Tuning the ionisation energy of ZnSnAs2 (I-42d) by thickness of a film with (110) faces

I now ask what thickness of a film with (110) faces brings the ionisation energy of ZnSnAs2 (I-42d) to 5.16 eV, allowing a tolerance of 0.01 eV. To find out, I carried out a series of WC calculations in GPAW. The crystal structures used here had previously been relaxed with r2SCAN. The available data are limited to the settings 4.1, 6.2, 8.3 and 10.3 Å.

The run at 6.2 Å, with which I began, gives 4.93 eV.
Being below the target, this result calls for a second run to establish the direction. At 10.3 Å I obtain 4.87 eV.
I reversed course and ran at 4.1 Å, on the other side, because the previous step had gone the wrong way. The result there is 5.15 eV.
This lies within the tolerance of the target, so I end the search here, after three runs.